Which of 8 crystals of three elements has a maximum zone-centre phonon frequency without LO shift of 521 cm⁻¹, within 10 cm⁻¹? To answer this, the maximum zone-centre phonon frequency without LO shift is computed for each candidate in turn, with SevenNet-0+D3(BJ) in SevenNet 0.13.0. For each candidate, the bulk modulus has been determined in earlier calculations:

```
candidate  structure  bulk modulus (GPa)
Th2SeN2       I4/mmm                88.6
Zn3CdO4           Cm               128.3
Sb4Te3S3        C2/m                33.7
Zn2HgO3           R3               108.8
HfSi6C7          R3m               220.5
ScTaO4          P2_1               179.3
ZrSi5N8        F-43m               307.5
Sc4InN5         Immm               192.8
```

Among crystals of three elements, earlier calculations indicate that those with a higher bulk modulus generally also have a higher maximum zone-centre phonon frequency without LO shift, and the selection was made on this basis.

1. HfSi6C7 is calculated first and gives 871 cm⁻¹.
2. To lower the result, a candidate with a lower bulk modulus is selected: Zn2HgO3 (108.8 GPa), giving 518 cm⁻¹.

The search concludes with Zn2HgO3, whose value of 518 cm⁻¹ meets the target after two runs.